The target is an effective electron mass of 0.45 mₑ, with a tolerance of 0.01 mₑ, and the candidates are 8 crystals of space group P1. Their effective electron mass is calculated individually with PBEsol in SIESTA. The crystal structures had previously been relaxed with r2SCAN. The band gap of each candidate is known from earlier calculations and is listed in the following table.

| candidate | band gap (eV) |
|---|---|
| Zn2Si2SbAsP2 | 0.8 |
| Li4AlGa3O8 | 3.7 |
| Cs4Te3Se3 | 0.7 |
| Sc3Al2InN6 | 1.3 |
| Li4Al3GaO8 | 4.5 |
| ScGaSiGeO7 | 3.8 |
| Si3CO8 | 6.3 |
| Zn3Cd3Te4SeS | 0.4 |

Among crystals of space group P1, a larger band gap has mostly gone with a larger effective electron mass in earlier results, and the choice is made accordingly.

For Zn2Si2SbAsP2, the first candidate, the calculation gives 0.23 mₑ. The value lies below the target. Choosing a larger band gap, the next candidate is Li4AlGa3O8 at 3.7 eV, giving 0.42 mₑ. A straight line through the last two results places the target at a band gap of about 4.2 eV. Of the remaining candidates, Li4Al3GaO8 comes nearest (4.5 eV), and it gives 0.46 mₑ. The crystal thus meets the target of 0.45 mₑ, and no further candidate is examined.